Aim of this series: pick out, from 9 crystals of space group Pm that contain nitrogen, a crystal with a band gap of 1.40 eV within 0.09 eV, calculating one candidate at a time with LDA in CP2K.

The table below records the mean nearest-neighbour distance of the candidates, taken from earlier calculations.

| candidate | mean nearest-neighbour distance (Å) |
|---|---|
| AlBN2 | 1.5247 |
| GaB2AsN4 | 1.6706 |
| Ga6As4PN | 2.2528 |
| AlGaIn2AsN3 | 2.0268 |
| AlGa5N6 | 1.9155 |
| GaAl3N4 | 1.8792 |
| AlIn3N4 | 2.0079 |
| In6As4PN | 2.4461 |
| AlGaIn2N4 | 1.9531 |

Previous results for crystals of space group Pm that contain nitrogen had shown that the band gap was mostly smaller where the mean nearest-neighbour distance was larger. This was used to pick candidates.

A first calculation on In6As4PN gave a band gap of 0.00 eV.

To bring the value up toward the target, a smaller mean nearest-neighbour distance was tried: AlGaIn2AsN3, at 2.0268 Å, which gave 0.00 eV.

The last result was below the target. Next was GaB2AsN4, chosen for its smaller mean nearest-neighbour distance of 1.6706 Å, and it gave 0.00 eV.

Too low, so a crystal with a smaller mean nearest-neighbour distance was taken next: AlBN2 (mean nearest-neighbour distance 1.5247 Å). It gave 1.42 eV.

That matched the target of 1.40 eV within the tolerance, and the search among crystals stopped here.